**Thickness of a film with (100) faces required for a given surface energy of Ti2SeS (Imm2)**

For Ti2SeS (Imm2), the thickness of a film with (100) faces is sought at which the surface energy equals 1.157 J/m² within 0.010 J/m². All runs use PBE in VASP. Calculations are available only at the following settings: 5, 6.7, 8.4 and 10 Å.

A first calculation at 8.4 Å returns 1.327 J/m². Since one run cannot show the direction, a second is made at 10 Å after this high value. It returns 1.353 J/m². The direction was wrong. At 6.7 Å, on the other side, the result is 1.299 J/m². The last step went the right way but not far enough, so the next run goes further, to 5 Å. It gives 1.159 J/m². Here the result is close enough to 1.157 J/m² to fall within the tolerance, which ends the search.